Searching films with (010) faces for a target ionisation energy

Among 11 films with (010) faces, one with an ionisation energy within 0.1 eV of 4.6 eV is sought. Calculations with r2SCAN in VASP are run for one candidate at a time. The geometries come from an earlier relaxation with PBEsol. From earlier calculations, the candidates have the following values of the band gap.

| candidate | crystal structure | film | band gap (eV) |
|---|---|---|---|
| Sb4Te5Se(010) | Cm | 8.5 Å | 0.936 |
| GeSnN2(010) | Ima2 | 3.8 Å | 1.137 |
| ZrHfO4(010) | – | 10 Å, O at the surface | 3.891 |
| Ge3Sn(010) | P2_1/m | 4.1 Å, H-capped | 2.736 |
| Al5InN6(010) | C2/m | 8.9 Å | 0.591 |
| Ba2Sn(010) | Pnma | 11.1 Å | 0.376 |
| Sn2TeS(010) | Cm | 8.5 Å | 0.846 |
| HfTiO4(010) | P2_1/m | 3.8 Å | 4.609 |
| LaYO3(010) | – | 8 Å, La at the surface | 3.404 |
| AlIn2Sb2As(010) | Imm2 | 6.6 Å | 0.432 |
| Al2B2PN3(010) | Cm | 4.0 Å | 0.965 |

Within films with (010) faces, earlier results point to a higher ionisation energy for those with a larger band gap, in most cases. This serves as a guide in the search. Starting with Al2B2PN3(010), the calculation gives 5.2 eV. With the result too high, Ba2Sn(010) follows, having a smaller band gap of 0.376 eV. It gives 2.4 eV. A linear estimate from the last two results gives a band gap of about 0.839 eV. With 0.846 eV, Sn2TeS(010) is the closest of the remaining crystals, and it yields 4.6 eV. With this result, the search has found its crystal.